The task was to find, by calculation with PBEsol in VASP, the biaxial strain in the (010) plane at which Ga2O3 (C2/m) has a density of 5.86 g/cm³ within 0.01 g/cm³. I should say that runs are possible at -1.5, -0.75, 0, +0.75 and +1.5 % and at nothing in between.

I started at +0.75 %, which gave 5.82 g/cm³. The value so far is too low. Since stretching a crystal usually lowers its density, the next setting belongs on the side that corrects this, so I tried −0.75 %, which gives 5.95 g/cm³. A straight line through the last two runs reaches the target at about +0.29 %. The nearest setting available is 0 %, which gave 5.88 g/cm³. The two neighbouring settings 0 % and +0.75 % give results on either side of 5.86 g/cm³, and neither is within the tolerance. The better of them is 0 %, with 5.88 g/cm³. A straight line between the two results meets the target at about +0.25 %, which falls between the available settings.

The table below lists every run from the steps above, in the order they were done.

\begin{tabular}{lr}
\hline
strain (\%) & density (g/cm³) \\
\hline
0.75 & 5.82 \\
-0.75 & 5.95 \\
0 & 5.88 \\
\hline
\end{tabular}